Calculations with LDA in VASP search 8 crystals of space group C2/m that contain oxygen for a band gap of 1.333 eV, within 0.090 eV, one candidate at a time. All calculations start from structures that HSE06 had already relaxed. The known mean atomic mass of the candidates is collected in the following table.

```
candidate   mean atomic mass (u)
ZrSnO4                        46
ZrO2                          41
SnO2                          50
Ba2LaNbO6                     60
Ba2Sn3O8                      58
SrW2O6                        61
LaGa2Ag3O6                    58
Ca2Ge3O8                      33
```

Earlier results for crystals of space group C2/m that contain oxygen show that those with a higher mean atomic mass mostly have a smaller band gap, and this guides the choice of the next candidate. First in line is Ba2LaNbO6, with a calculated band gap of 3.081 eV. To bring the result down, the next candidate is SrW2O6, whose mean atomic mass of 61 u is higher. It gives 1.311 eV. With this result, the search has found the crystal it looks for.